# Biaxial strain in the (0001) plane as a means of fixing the volume per atom of W3MoSe5S3 (P3m1)

This experiment determines, with CHGNet 0.3.0+D3(BJ) in the chgnet package, the biaxial strain in the (0001) plane at which W3MoSe5S3 (P3m1) has a volume per atom within 0.04 Å³ of 18.40 Å³. The available settings are limited to -3.6, -2.4, -1.2 and 0 %, and each run uses one of these.

Run 1, at 0 %, gives 18.94 Å³. The current result is too high. It is known that stretching a crystal usually gives it more volume, so the search moves to -1.2 %, where the value is 18.66 Å³. On a linear estimate the target lies at about -2.3 %. Of the settings available, -2.4 % is nearest. It gives 18.41 Å³. The value is within the tolerance, which ends the search after three runs.

All calculations performed are summarised in the following table, in chronological order.

| strain (%) | volume per atom (Å³) |
|---|---|
| 0 | 18.94 |
| -1.2 | 18.66 |
| -2.4 | 18.41 |